Among 11 crystals of space group Pm, which one has a band gap of 5.514 eV? The tolerance is 0.200 eV. Candidates are calculated one after another with HSE06 in VASP 6.6.1. Structural relaxation was done separately, using r2SCAN.

The table below lists the mean atomic mass of each candidate, which is already known.

```
candidate      mean atomic mass (u)
MgZn3O4                       35.56
ZrSi2GeO8                     29.00
ZrHfGe2O8                     45.25
Hf2TiPb3O9                    78.03
ZrTi2PtSi4                    61.80
AlGaIn4Sb6                   107.21
ZrTiSnPb3O9                   68.23
Al2Ga5In3Sb10                 98.23
Si5GeN8                       23.22
Mg2ZnCdO4                     36.30
Zr3TiSe2O6                    47.96
```

The choice of candidates follows a trend seen in earlier results for crystals of space group Pm. In these, a higher mean atomic mass usually comes with a smaller band gap.

The search begins with Mg2ZnCdO4, which gives a band gap of 2.708 eV. Too low, so we move to a lower mean atomic mass. The candidate is Si5GeN8, at 23.22 u. The calculation yields 5.660 eV. This matches the target of 5.514 eV within the tolerance. It is the crystal that was sought.